The search covers 8 films with (110) faces for a maximum atomic spin moment of 0.54 μB ± 0.10 μB. Each candidate is calculated separately with vdW-DF-cx in SIESTA.

The table lists the mean nearest-neighbour distance of every candidate, taken from earlier calculations.

| candidate | crystal structure | film | mean nearest-neighbour distance (Å) |
|---|---|---|---|
| MnNi(110) | CsCl type | 6.2 Å | 2.44 |
| FeCoPt2(110) | – | 8 Å, Co at the surface | 2.55 |
| FePt(110) | – | 8 Å, Fe at the surface | 2.63 |
| Co3Ni(110) | P4/mmm | 5.2 Å | 2.42 |
| NiPt(110) | P4/mmm | 9.5 Å | 2.58 |
| V2MnCo(110) | P4/mmm | 6.1 Å | 2.39 |
| MnFePt2(110) | – | 8 Å, Mn at the surface | 2.65 |
| FeNiPt2(110) | – | 8 Å, Ni at the surface | 2.54 |

For films with (110) faces, earlier results link a larger mean nearest-neighbour distance to a larger maximum atomic spin moment in most cases. This trend guides which candidate comes next. Candidate one, FeCoPt2(110), yields 2.98 μB. The value is too high. V2MnCo(110), whose mean nearest-neighbour distance is smaller at 2.39 Å, gives 0.49 μB. The result lies within the tolerance, so the search stops at this crystal.